Among 13 crystals of space group I4/mmm, a bulk modulus of 198.5 GPa (tolerance 8.0 GPa) is sought. Each candidate is calculated in turn with PET-OMAD-S using UPET 0.3.1. The table lists the volume per atom of every candidate, taken from earlier calculations.

\begin{tabular}{lr}
\hline
candidate & volume per atom (Å³) \\
\hline
Al2In & 19.370 \\
LuRu2Si2 & 15.851 \\
CaAl2 & 21.788 \\
YSc2InN4 & 12.359 \\
Zr2HfC3 & 12.569 \\
Sc3GaN4 & 10.774 \\
Ca2Sb & 30.438 \\
YSc2BN4 & 11.268 \\
Nb4CN2 & 11.911 \\
Ti2Zn5Ir & 14.178 \\
Sc4AlN5 & 10.655 \\
TaMo2 & 16.010 \\
Ge & 24.224 \\
\hline
\end{tabular}

For crystals of space group I4/mmm, previous results link a larger volume per atom to a lower bulk modulus in most cases, which informs the next choice.

The search starts with LuRu2Si2, which gives 159.0 GPa. To bring the value up, YSc2InN4 is taken next, with a smaller volume per atom of 12.359 Å³. It gives 182.7 GPa. Too low. The next choice is YSc2BN4, whose volume per atom is smaller at 11.268 Å³. It yields 159.4 GPa. The result for YSc2BN4 moved away from the target, against the rule of thumb. Volume per atom alone does not decide the outcome. The search continues. To bring the value up, Sc4AlN5 is taken next, with a smaller volume per atom of 10.655 Å³. It gives 199.5 GPa. It matches the target of 198.5 GPa. Search complete after four runs.